At which share of Zn replaced by Mg does the volume per atom of ZnCl2 (Pna2_1) come to 25.145 Å³, within 0.200 Å³? Calculations with r2SCAN in VASP are used to answer this. The available settings were limited to 0, 25, 50, 75 and 100 %.

The first run, at 75 %, gives 27.436 Å³. A second run at 50 % is needed, because the value is too high and one point alone does not show the direction. It gives 26.686 Å³. Moving in the right direction but falling short, the search continues at 0 %, which gives 25.242 Å³. This is within the tolerance, and the search ends after three runs.